**Matching a target effective electron mass within crystals that contain gallium**

Looking among 13 crystals that contain gallium for an effective electron mass of 0.25 mₑ within 0.01 mₑ. Effective electron mass is calculated for one candidate at a time, with SCAN in VASP. Relaxation of the structures was done earlier, with PBEsol. Earlier calculations give the band gap of each candidate:

| candidate | structure | band gap (eV) |
|---|---|---|
| AlGaIn2S6 | P-6m2 | 0.80 |
| Al3GaSb2As2 | Cmm2 | 0.62 |
| AlGaIn2O6 | P-6m2 | 2.40 |
| Zn6AlGa2BN8 | P1 | 1.01 |
| ScGaN2 | R-3m | 1.23 |
| Ga2InN3 | P3m1 | 0.72 |
| ScAlGaInO6 | Cm | 3.44 |
| AlGa5P6 | P31m | 1.76 |
| ScGa2In3N6 | Cm | 1.10 |
| AlGa2InO6 | P-3m1 | 2.73 |
| AlGaSe3 | Cm | 1.04 |
| GaInSeS | Pmn2_1 | 1.23 |
| ZnGa2Te4 | I-4 | 1.18 |

Among crystals that contain gallium, a larger band gap has mostly gone with a larger effective electron mass in earlier results. The choice follows this. First candidate: ScGa2In3N6, effective electron mass 0.14 mₑ. The result is too low, so AlGaIn2O6 follows, its band gap larger at 2.40 eV. Result 0.25 mₑ. This crystal lies within tolerance of the target, and the search is complete.